The band gap of ZrO2 (P2_1/c) is to be brought to 3.839 eV, within 0.010 eV. The required biaxial strain in the (001) plane is found by runs with BLYP, done in VASP. Before these calculations, the structures had been relaxed with PBEsol. The runs are limited to -2, -1, 0, +1 and +2 %.

A first run at +1 % gives 3.670 eV.
Too low a value is obtained. One run does not show the direction. A second run is therefore made at +2 %, with 3.635 eV.
The last change moved away from the target. So -1 % is tried instead. The result is 3.746 eV.
The last step went the right way, but not far enough. So -2 % is tried, further on. It gives 3.838 eV.
The run at -2 % gives 3.838 eV. The target is met. The search took four runs.